For Li2TaPO6 (P4/m), the pressure giving a volume per atom of 9.52 Å³ (within 0.02 Å³) is determined by a series of PBE runs in VASP 6.6.1. Calculations are available for 0, 2, 4 and 8 GPa only.

The search is started at 0 GPa, which gives 9.71 Å³. So far the value is too high. 2 GPa is tried next, since pressure lowers the volume per atom. It gives 9.61 Å³.

A linear estimate from the last two runs places the target at about 3.8 GPa, so the nearest available setting, 4 GPa, is used. It gives 9.51 Å³. The target of 9.52 Å³ is met within the tolerance, and the search is stopped.